For LuNi5 (P6/mmm), the biaxial strain in the (11-20) plane that gives an in-plane stress of 4.470 GPa within 0.600 GPa is determined with MACE-MPA-0, using MACE. The available settings are limited to -2.4, -1.2, +1.2 and +2.4 %.

A first run is made at -2.4 % and gives -7.651 GPa. The value obtained so far is too low. Since more stretching needs more tensile stress, -1.2 % was run next, and -3.665 GPa was obtained.

From a straight line through the two most recent results, the target is expected near +1.2 %. At +1.2 %, the closest available setting, 3.351 GPa is obtained. As the last step fell short, the search continues in the same direction at +2.4 %, where 6.346 GPa is found. Between the adjacent settings +1.2 % and +2.4 % the result passes 4.470 GPa, but neither run is within the tolerance. The search therefore ends with no setting found. 3.351 GPa, for +1.2 %, is the closest value, and a straight line between the two results reaches 4.470 GPa at about +1.6 %.